**Searching crystals of space group Cm for a wanted density**

This search asks which of 12 crystals of space group Cm reaches a density of 5.33 g/cm³, within 0.10 g/cm³. We use rev-vdW-DF2 in VASP and calculate one candidate at a time. Here are the candidates with their mean atomic mass, which is known in advance.

| candidate | mean atomic mass (u) |
|---|---|
| Zn3GeO4 | 42 |
| Ge3Pb5O8 | 86 |
| Ge4TeSeS2 | 70 |
| Ga3AsSeS2 | 61 |
| Ga4Te2SeS | 81 |
| TiPtSe2S2 | 78 |
| Sn4Sb3AsTe8S2 | 111 |
| Ge5Sn3Se8 | 84 |
| CdPtGe2O4 | 65 |
| NbW3Se4S4 | 91 |
| Bi2Sb2Te5S | 133 |
| GeBiSbS4 | 76 |

Earlier results for crystals of space group Cm show that those with a higher mean atomic mass mostly have a higher density. We used this to guide our choice of candidates. First we calculate TiPtSe2S2, which gives 6.38 g/cm³. That is too high. The next candidate should have a lower mean atomic mass, so we choose CdPtGe2O4, with 65 u, and obtain 8.01 g/cm³. The result for CdPtGe2O4 moved away from the target, against the rule of thumb. So the mean atomic mass is not all that counts, and we continue the search. We need to bring the value down, so the next crystal should have a lower mean atomic mass. We pick Zn3GeO4 (42 u) and get 5.27 g/cm³. This crystal is therefore the one we set out to find, with 5.33 g/cm³ as the target, and no further candidates needed checking.